The question addressed here is which of 12 crystals of space group C2/m has a formation energy of -0.780 eV/atom, within 0.070 eV/atom. The formation energy is calculated with SevenNet-l3i5+D3(BJ) in SevenNet, one candidate at a time.

The table below gives, for each candidate, the mean nearest-neighbour distance from earlier calculations.

| candidate | mean nearest-neighbour distance (Å) |
|---|---|
| ScAlCu2O4 | 1.88 |
| AgSO3F | 1.63 |
| AlInCu2O4 | 1.90 |
| SnSeS | 2.63 |
| PtSn2Se2S4 | 2.51 |
| YAlN2 | 2.05 |
| Sb4Te3Se3 | 2.89 |
| Mg3ZnO4 | 2.11 |
| LaAlCu2O4 | 1.90 |
| In2Si2O7 | 1.73 |
| In4GeO8 | 2.02 |
| ZrSn3S8 | 2.57 |

Within crystals of space group C2/m, earlier results show a higher formation energy mostly accompanying a larger mean nearest-neighbour distance, which guides the selection.

The first candidate is SnSeS, whose formation energy comes out as -0.454 eV/atom. This is too high, so a crystal with a smaller mean nearest-neighbour distance is taken next: ZrSn3S8, whose mean nearest-neighbour distance is 2.57 Å. It gives -0.804 eV/atom. The search is complete, since this crystal meets the target, -0.780 eV/atom.